# Targeting a given change in volume per atom within cadmium-doped crystals that contain oxygen

To find a crystal with a change in volume per atom of 4.36 % within 0.10 % among 11 cadmium-doped crystals that contain oxygen, candidates are calculated one after another with PBEsol in GPAW 26.7.0.

The following table collects the distance to the site's neighbours of each candidate from earlier calculations.

```
candidate	crystal structure	defect	mean distance to neighbours (Å)
MgZn3O4	P3m1	Cd-doped, cell of 32 atoms	2.144
Sr3AlO4F	I4/mcm	Cd-doped, cell of 36 atoms	2.083
LaYAl2O6	R32	Cd-doped, cell of 40 atoms	2.144
AlInCO	P3m1	Cd-doped, cell of 36 atoms	2.275
NaScO2	R-3m	Cd-doped, +4.5% biaxial strain in the (0001) plane, cell of 28 atoms	2.560
TaBO4	I4_1/amd	Cd-doped, cell of 36 atoms	2.059
ZnGeO3	R-3	Cd-doped, cell of 40 atoms	2.129
MgZnSiO4	I2_12_12_1	Cd-doped, cell of 28 atoms	2.157
CoCO3	R-3c	Cd-doped, cell of 40 atoms	2.243
ZnSnO3	R-3	Cd-doped, cell of 40 atoms	2.278
In2O3	R-3c	Cd-doped, cell of 30 atoms	2.258
```

For cadmium-doped crystals that contain oxygen, earlier results link a larger distance to the site's neighbours with a smaller change in volume per atom in most cases, which indicates where to look next.

1. The search opens with Cd-doped Sr3AlO4F, at 3.19 %.
2. A value that is too low calls for a smaller distance to the site's neighbours, so Cd-doped TaBO4, whose distance to the site's neighbours is 2.059 Å, is calculated next, giving 4.37 %.

The search therefore ends here, with this crystal as the one sought.